Target: a net spin moment per atom of 1.15 μB, within 0.04 μB, among 9 crystals of space group P3m1 that contain iridium. Candidates were calculated one by one with PBEsol in VASP.

Earlier calculations give the volume per atom of each candidate:

```
candidate,volume per atom (Å³)
CoIr,12.5
Ni2AgIr3,13.5
Co2RhIr,12.3
NiIr,12.5
Al3CoIr4,13.5
CoNi2Ir3Si3,13.5
Al3CoNiIr,12.3
Co3Ir,11.6
Co7Ir3,11.8
```

Among earlier results for crystals of space group P3m1 that contain iridium, those with a larger volume per atom mostly have a smaller net spin moment per atom, which guides the choice here.

1. We began with NiIr, which gives 0.07 μB.
2. Since the value falls short, we chose Co3Ir, with a smaller volume per atom of 11.6 Å³, and obtained 1.24 μB.
3. From the last two runs, a linear estimate points to a volume per atom of about 11.7 Å³. Co7Ir3, with 11.8 Å³, is closest among the rest and yields 1.13 μB.

This meets the target of 1.15 μB, so it is the crystal in question.